**Screening of crystals that contain magnesium by minimum direct gap**

This section looks for a minimum direct gap of 4.2 eV, to within 0.1 eV, among 11 crystals that contain magnesium. The minimum direct gap of each candidate is computed separately with r2SCAN in VASP.

The known mean atomic mass of the candidates is as follows.

| candidate | structure | mean atomic mass (u) |
|---|---|---|
| Mg5ZnS6 | C2/m | 32 |
| MgSc4ZnO8 | F-43m | 28 |
| Mg3Zn3Cd2S8 | Cmm2 | 47 |
| MgZrAlIr | F-43m | 84 |
| MgS | R3m | 28 |
| Mg3Zn2Cd3Se8 | Pm | 73 |
| Mg3Zn2CdS6 | Pm | 42 |
| Mg2Pb2Te3Se | Fmm2 | 116 |
| Mg2GePbO4 | Cm | 49 |
| MgHfCdGeO6 | R3 | 48 |
| Mg3ZnS4 | Pm-3m | 33 |

For crystals that contain magnesium, earlier results indicate that the minimum direct gap is mostly smaller where the mean atomic mass is higher. The choice of candidates follows this. Starting with Mg3Zn2Cd3Se8, the result is 1.8 eV. The value is too low, so we turn to MgSc4ZnO8, whose mean atomic mass is lower at 28 u. Its result is 4.2 eV. This crystal meets the target of 4.2 eV within the tolerance, and the search stops.